For AlN (wurtzite), we search for the shear strain between [0001] and [1-100] that yields a lattice thermal conductivity at 300 K of 335.2 W/(m K), allowing a deviation of 0.2 W/(m K). Each trial is a calculation with r2SCAN in VASP 6.6.1. For this question we are restricted to runs at 0, +0.75, +1.5 and +2.25 %.

The search opens with a run at 0 %, and the result is 336.1 W/(m K).

An extreme setting was used for the first run, and the value it produced is too high. This leaves settings on one side only, and the natural next step is +1.5 %. That run gives 334.1 W/(m K).

If the last two results are joined by a straight line, the target falls at about +0.68 %. The closest setting on offer is +0.75 %, which gives 335.1 W/(m K).

This lies within the tolerance of the target, so the search ends here.